Finding the pressure at which CsLaCl4 (R-3m) has a desired volume per atom

The aim was to find the pressure at which CsLaCl4 (R-3m) attained a volume per atom of 33.5 Å³ within 0.4 Å³. Calculations were performed with PBE in GPAW. Only the settings 0, 1.5, 3, 4.5 and 6 GPa were available for the calculations.

At 0 GPa, the initial run resulted in 34.6 Å³. Because pressure lowers the volume per atom and the last result was too high, the search proceeded to 3 GPa. This run gave 31.0 Å³. Drawing a straight line through the last two points gave an estimate of about 0.9 GPa. The nearest available setting was 1.5 GPa, which gave 32.5 Å³. Between 0 GPa and 1.5 GPa, two adjacent settings, the result crossed the target of 33.5 Å³ without either value falling within the tolerance. The nearest result, 32.5 Å³, was obtained with 1.5 GPa. By linear interpolation, the target corresponded to about 0.8 GPa.